Among 12 crystals that contain oxygen, one with an elastic constant C11 of 240.58 GPa (tolerance 8.00 GPa) is sought. Candidates are calculated one after the other with MACE-MPA-0 in MACE. Previous calculations have established the formation energy of each candidate. These values are collected here.

| candidate | formation energy (eV/atom) |
|---|---|
| Cd4SiSnO8 (I-4) | -1.6389 |
| BaMgPt6O8 (Pm-3) | -1.0591 |
| Sn2SO3 (R-3m) | -1.2800 |
| Li2TaSbO6 (R3) | -2.3378 |
| AlGaAg2O4 (P-3m1) | -1.7275 |
| Li2NbAsO6 (R3) | -2.1195 |
| Rb2TaNbO6 (P4/mmm) | -2.6070 |
| Lu4Y2O9 (R3) | -3.7263 |
| InCu3O2 (R-3m) | -0.5309 |
| BaSnSO6 (F-43m) | -1.3644 |
| NdTiSO2 (P4/mmm) | -2.5541 |
| LiHgAs3O6 (R3) | -1.2145 |

Among crystals that contain oxygen, a higher formation energy has mostly gone together with a lower elastic constant C11 in earlier results. The search uses this as a guide.

For InCu3O2, the first crystal calculated, the result is 59.45 GPa.

This is too low, so a crystal with a lower formation energy is next: Li2NbAsO6, whose formation energy is -2.1195 eV/atom. It gives 196.41 GPa.

A straight line through the last two results places the target at a formation energy of about -2.6318 eV/atom. The closest remaining candidate is Rb2TaNbO6 (-2.6070 eV/atom), which gives 343.45 GPa.

From a linear estimate through the last two results, the target lies near a formation energy of -2.2659 eV/atom. The closest remaining candidate is Li2TaSbO6, at -2.3378 eV/atom, which gives 227.47 GPa.

Following a straight line through the last two results, the target should lie near a formation energy of -2.3682 eV/atom. The closest remaining candidate, NdTiSO2 at -2.5541 eV/atom, gives 237.72 GPa.

It matches the target of 240.58 GPa within the tolerance, and the search stops after five runs.